Calculations with r2SCAN in VASP 6.6.1 are used to find the pressure at which the c-axis Drude plasma energy of CuAu (P4/mmm) comes to 8.97 eV, to within 0.03 eV. Calculations are available only at 0, 5, 10 and 20 GPa.

A first calculation at 10 GPa yields 8.75 eV. Since the result falls short of the target and the direction of the dependence is not yet known, a further run follows at 20 GPa. The result there is 8.99 eV. This satisfies the tolerance. The search therefore ends, having required two runs in total. If interpolated between the runs, a value of exactly 8.97 eV is obtained at approximately 19.17 GPa.